The search is among 9 zinc vacancies. The target is a defect formation energy of 6.02 eV, within 0.10 eV. Calculations are made singly, with PBE in VASP 6.6.1.

For each candidate, outward shift of the neighbours has already been calculated. The results are given in the table.

| candidate | crystal structure | defect | mean outward shift of neighbours (Å) |
|---|---|---|---|
| MgZn2CdS4 | P3m1 | Zn vacancy (site 1 of 2), cell of 31 atoms | 0.093 |
| ZnCd3Te4 | P3m1 | Zn vacancy, cell of 31 atoms | −0.060 |
| ZnBeO2 | I-42d | Zn vacancy, cell of 31 atoms | 0.184 |
| Mn2ZnSe4 | spinel | Zn vacancy, cell of 27 atoms | −0.002 |
| Mg2Zn3O5 | R3m | Zn vacancy (site 1 of 3), cell of 29 atoms | 0.245 |
| MgZn2O3 | P3m1 | Zn vacancy (site 2 of 2), +0.75% biaxial strain in the (0001) plane, cell of 23 atoms | 0.204 |
| Zn6SeS5 | P3m1 | Zn vacancy (site 4 of 6), cell of 35 atoms | −0.010 |
| ZnSiH6 | Imma | Zn vacancy, cell of 31 atoms | 0.139 |
| Mg3ZnO4 | P-42m | Zn vacancy, −1% biaxial strain in the (001) plane, cell of 31 atoms | 0.272 |

The choice is guided by earlier results for zinc vacancies. In these, a larger outward shift of the neighbours mostly went with a higher defect formation energy.

The search begins with the Zn vacancy in MgZn2CdS4. It gives 4.10 eV.

This is too low. So a crystal with a larger outward shift of the neighbours is taken next: the Zn vacancy in Mg2Zn3O5, with 0.245 Å. It gives 5.42 eV.

The result is too low. A larger outward shift of the neighbours is therefore sought. The Zn vacancy in Mg3ZnO4 is chosen (0.272 Å), and it gives 5.99 eV.

The crystal sought has therefore been found.